At which strain along [0001] under uniaxial stress does the density of FeRuBi2O6 (R3) come to 8.688 g/cm³, within 0.007 g/cm³? Calculations with PBE, carried out in VASP, are used to answer this. Runs are possible at -1.6, -0.8, 0, +0.8 and +1.6 %, and at no intermediate or other setting.

The search begins at 0 %, where the result is 8.671 g/cm³.

The current value is too low. It is known that stretching a crystal usually lowers its density, so the search continues with −0.8 %, which yields 8.707 g/cm³.

Neither −0.8 % nor 0 % gives a result within the tolerance, although the target of 8.688 g/cm³ lies between them and they are neighbours among the available settings. The nearer one is 0 %, with 8.671 g/cm³. By linear interpolation, the target would be reached at about −0.38 %.